This record covers a search among 13 crystals that contain niobium for an elastic constant C12 of 144.7 GPa within 5.0 GPa. The elastic constant C12 of each candidate was calculated individually, using PBE in Quantum ESPRESSO 7.5.

Previously calculated formation energies of the candidates are listed below.

\begin{tabular}{lr}
\hline
candidate & formation energy (eV/atom) \\
\hline
NbN (WC type) & -1.1667 \\
Nb4CS2N (P-3m1) & -0.8872 \\
KNbS3 (R3m) & -0.9922 \\
NaNbO2 (P6\_3/mmc) & -2.2285 \\
Nb3CN2 (P-6m2) & -0.8781 \\
NbAlPb2O6 (P4/mmm) & -2.1202 \\
Na2NbSbO6 (Fm-3m) & -1.9668 \\
Nb4CN3 (Pm-3m) & -0.9075 \\
NbRh3 (Cu3Au type) & -0.5347 \\
NbC (zinc blende) & -0.0417 \\
Ba2NbAlO6 (P4/mmm) & -2.8704 \\
Na2TaNbO6 (Fm-3m) & -2.5621 \\
Ti3NbN4 (Pm-3m) & -1.5516 \\
\hline
\end{tabular}

Previous results for crystals that contain niobium had shown that a higher formation energy was mostly accompanied by a higher elastic constant C12, and the next pick was based on this.

Run one was done for Ti3NbN4 and gave 105.8 GPa.

With the result too low, the search moved to a higher formation energy: Nb4CN3 (-0.9075 eV/atom), which gave 147.5 GPa.

The requirement was met, and no further crystals were examined.